**Lattice parameter a of KLaHf2O6 (Amm2) as a function of pressure**

The aim is to find the pressure at which the lattice parameter a of KLaHf2O6 (Amm2) reaches 8.1312 Å, within 0.0050 Å. This is determined by calculations with PBEsol in VASP 6.6.1. The setting can take only the values 0, 2, 4 and 8 GPa, and no others are available for calculation.

Starting at 0 GPa, the calculation gives 8.2211 Å. At this stage the result was too high. It is known that pressure usually shortens the lattice parameters. Accordingly, the search moved to 2 GPa, where the calculated value was 8.1952 Å. The straight line through the two most recent points crosses the target at about 6.9 GPa. A run at 8 GPa, the nearest available setting, gives 8.1281 Å. This result lies within the tolerance, and the search ended.